**Band gap of SnO2 (rutile) as a function of biaxial strain in the (001) plane**

The aim is to find the biaxial strain in the (001) plane at which SnO2 (rutile) has a band gap of 2.49 eV, within 0.02 eV. Method: G0W0@PBE in VASP. Before these calculations, each structure was relaxed with PBEsol. Calculations can be done at -3, -2, -1 and 0 % and at no other setting.

At 0 % the result is 2.29 eV.

Starting at the extreme setting left a value that is too low. Every remaining setting lies on one side. The next run uses -2 % and gives 2.57 eV.

The last two results, joined by a straight line, hit the target at about -1.4 %. A run at -1 %, the nearest setting, gives 2.45 eV.

No available setting reaches 2.49 eV within the tolerance. The results for -2 % and -1 %, which are neighbours, enclose it. Of these, -1 % is closer, giving 2.45 eV. Drawing a straight line between them, the target is met near -1.3 %.